The strain along the line at right angles to a shortest lattice vector under uniaxial stress at which W2Se3S (single layer) has a minimum direct gap of 1.50 eV (tolerance 0.01 eV) is determined from a series of PBE calculations with VASP 6.6.1. Calculations are available only at 0, +1, +2 and +3 %.

At +3 %, the calculation yields 1.44 eV.

The value from the first run, taken at the outermost setting, was too low. This left one side of the range open, and +1 % was tried next, with the result 1.54 eV.

A straight line through the last two results puts the target near +1.8 %. At +2 %, the nearest setting available, the value is 1.49 eV.

This meets the target within the tolerance. No further runs were made.